### Determination of the pressure at which CoW5 (Cmmm) attains a specified density

A value of the pressure is sought for which CoW5 (Cmmm) has a density of 17.944 g/cm³, within 0.020 g/cm³. The density is calculated with MACE-MPA-0 using MACE 0.3.16. Calculations are available only at the settings 0, 2.5, 5 and 7.5 GPa.

At 0 GPa, a value of 17.788 g/cm³ is obtained. Because pressure raises the density, a value that is too low indicates on which side the search should continue. Accordingly, 5 GPa is tried next, and 18.088 g/cm³ is obtained.

A linear estimate from the last two results places the target near 2.6 GPa. The closest setting available is 2.5 GPa, which yields 17.941 g/cm³. The result agrees with the target, 17.944 g/cm³, to within the tolerance. The search is therefore stopped.

All runs are summarised in the following table, in chronological order.

| pressure (GPa) | density (g/cm³) |
|---|---|
| 0 | 17.788 |
| 5 | 18.088 |
| 2.5 | 17.941 |